**MgTa2O6 (P4_2/mnm): the mean nearest-neighbour distance as a function of the thickness of a film with (001) faces**

The task is to determine the thickness of a film with (001) faces that brings the mean nearest-neighbour distance of MgTa2O6 (P4_2/mnm) to 1.886 Å ± 0.003 Å, by calculations with PBEsol in VASP 6.6.1. The accessible settings are limited to 4.6, 9.2, 13.8 and 18.4 Å.

The first run, at 13.8 Å, gives 1.928 Å. The value is above the target, but the direction of change is not yet known. At 9.2 Å, a second run gives 1.888 Å. The target was 1.886 Å. This result is within the tolerance, so no further run is needed.